The question for ZnO (wurtzite) is at which share of Zn replaced by Mg its lattice parameter c reaches 5.207 Å, within 0.007 Å. We answer it with MACE-MPA-0 calculations in MACE. For this study, runs are limited to 0, 16.7, 66.7, 83.3 and 100 %, with nothing in between.

Our first run is at 66.7 %. It comes out at 5.244 Å.

That is too high, and one run does not show which way to move, so the second run goes at 16.7 %. It gives 5.302 Å.

A linear estimate from the last two points puts the target near 99 %, so we run the closest setting, 100 %, and get 5.176 Å.

The straight line through the two most recent runs hits the target around 80 %. At 83.3 %, the nearest available setting, we get 5.210 Å.

Good enough: it is inside the tolerance band around 5.207 Å, so no further runs are needed.